Target: a volume per atom of 14.99 Å³ for SrZr2PbO6 (Pmm2), within 0.03 Å³. To get there, the biaxial strain in the (010) plane is changed and each run is calculated in Quantum ESPRESSO with PBE. Calculations are limited to -1.6, -0.8, 0, +0.8 and +1.6 %.

The first setting tried is 0 %, which gives 14.82 Å³. Stretching a crystal usually gives it more volume. With the value too low, that points to +1.6 % as the next setting. Result: 15.14 Å³. A straight line through the last two runs reaches the target at about +0.85 %. The nearest available setting is +0.8 %, which gives 14.98 Å³. This meets the target of 14.99 Å³. Search ends.